The task is to find, among 10 crystals of two elements, one with a Fermi velocity of 4.2 ×10⁵ m/s, within 0.2 ×10⁵ m/s. Candidates are calculated one by one with PBEsol in SIESTA. Earlier calculations give the mean nearest-neighbour distance of each candidate:

```
candidate     structure  mean nearest-neighbour distance (Å)
PdTe2         CdI2 type                                 2.72
CdAg              Fd-3m                                 2.88
Mg2Sb      antifluorite                                 2.99
NiTe          NiAs type                                 2.61
LaGe2            P6/mmm                                 2.80
Pd3Pt            I4/mmm                                 2.74
FeRu          CsCl type                                 2.53
TiSi               Cmcm                                 2.46
Mg2Bi            P6/mmm                                 3.09
ScC2             P6/mmm                                 1.89
```

In crystals of two elements, the Fermi velocity is mostly higher where the mean nearest-neighbour distance is larger. Earlier results show this, and we use it to choose.

The search begins with PdTe2, whose Fermi velocity is 6.8 ×10⁵ m/s. Since the result is too high, the next candidate has a smaller mean nearest-neighbour distance. This is TiSi, with 2.46 Å. Its result: 3.4 ×10⁵ m/s. By a linear estimate the target lies at a mean nearest-neighbour distance near 2.52 Å. Among those left, FeRu is closest (2.53 Å). Its result: 3.8 ×10⁵ m/s. Since the result is too low, the next candidate has a larger mean nearest-neighbour distance. This is NiTe, with 2.61 Å. Its result: 4.7 ×10⁵ m/s. After four runs, no crystal was found. The wanted crystal should have a mean nearest-neighbour distance from 2.53 Å to 2.61 Å. This follows from the results and from the rule that guided the search. None of the remaining candidates falls in that window. The nearest value came from FeRu: 3.8 ×10⁵ m/s.